**Search over strain along [1-100] under uniaxial stress for the transverse strain of TiB2 (P6/mmm)**

This section finds, by PBEsol calculations in GPAW, the strain along [1-100] under uniaxial stress at which the transverse strain of TiB2 (P6/mmm) comes within 0.03 % of 0.20 %. Calculations are available only at -2.4, -1.2, +1.2 and +2.4 %.

Run 1: -2.4 %, result 0.37 %. It is known that a crystal that is stretched in one direction usually shrinks across it. As the value so far is too high, the search continued with -1.2 %. The result was 0.18 %. The deviation from the target 0.20 % is within the tolerance, so the search stops here.